**A worked example: the mean nearest-neighbour distance of Ta3WMo3 (R3m) as a function of the biaxial strain in the (0001) plane**

Here we want to know what biaxial strain in the (0001) plane brings the mean nearest-neighbour distance of Ta3WMo3 (R3m) to 2.7432 Å, within a tolerance of 0.0010 Å. Each step is a calculation with PET-OMat-S using UPET 0.3.1. Before you choose, check which settings are available. The calculations exist only for -2.25, -1.5, -0.75 and 0 %.

Starting at 0 %, the result is 2.7484 Å.

So far the value is too high. Since stretching a crystal usually moves its atoms apart, the next setting should lie on the side this points to, so we try -0.75 %. It gives 2.7437 Å.

We are now within the tolerance, which ends the search after two runs.